For Ga8Te3Se5 (P3m1), the biaxial strain in the (0001) plane is varied until the mean nearest-neighbour distance reaches 2.5138 Å within 0.0020 Å, with each run calculated by r2SCAN+D3(BJ) in VASP. At settings other than 0, +1.5, +3 and +4.5 %, no runs could be done.

At 0 %, the first calculation gives 2.4822 Å. Up to this point the value was too low. It is known that stretching a crystal usually moves its atoms apart, so the search moved to +1.5 % and obtained 2.4928 Å. From a straight line through the last two runs, the target should be reached near +4.5 %. The run at +4.5 %, the nearest available setting, gives 2.5143 Å. This meets the target within the tolerance, which ended the search.